At which pressure does the lattice parameter c of LaYO3 (P3m1) reach 5.88 Å, within 0.01 Å? We answer this with PBEsol calculations in Quantum ESPRESSO 7.5. Keep in mind that runs can be done at 0, 1.5, 3 and 6 GPa and nowhere in between.

A first run at 0 GPa gives 5.92 Å. The current value is too high. Since pressure usually shortens the lattice parameters, we choose 1.5 GPa, and the result is 5.88 Å. That is close enough to the target of 5.88 Å, and we are done after two runs.